Calculations with Stillinger-Weber in LAMMPS are used to determine the biaxial strain in the (0001) plane at which Hg2SeS (P3m1) attains a density of 8.22 g/cm³, to within 0.02 g/cm³. The calculations, however, can be carried out only at the settings -3.6, -2.4, -1.2 and 0 %, and the answer must therefore be sought among these values.

A first calculation at 0 % yields 8.00 g/cm³. It is known that stretching a crystal usually lowers its density. With the current value too low, this fixes the side on which the search must continue, and the run with −2.4 % returned 8.22 g/cm³. That meets the target. The setting sought is −2.4 %, with a result of 8.22 g/cm³, found in two runs.